At what biaxial strain in the (001) plane does the density of states near the Fermi level of ZrNb3CN3 (Pm) come to 0.324 states/eV per atom, give or take 0.005 states/eV per atom? This search answers the question with PBE calculations run in CP2K 2026.2. The structures were not relaxed with the method used for these calculations. They come from an earlier relaxation with PBEsol. Runs are available at -2.4, -1.2, 0, +1.2 and +2.4 % and at no other settings.

Starting at 0 %, we get a result of 0.375 states/eV per atom. The result is higher than wanted. Which way to move is not yet known from one run, so the next calculation is at -1.2 %. It gives 0.348 states/eV per atom. Fitting a straight line through the last two runs, we expect the target near -2.3 %. The closest setting available is -2.4 %, and there the result is 0.327 states/eV per atom. The result is close enough to the target of 0.324 states/eV per atom, and no further runs are needed.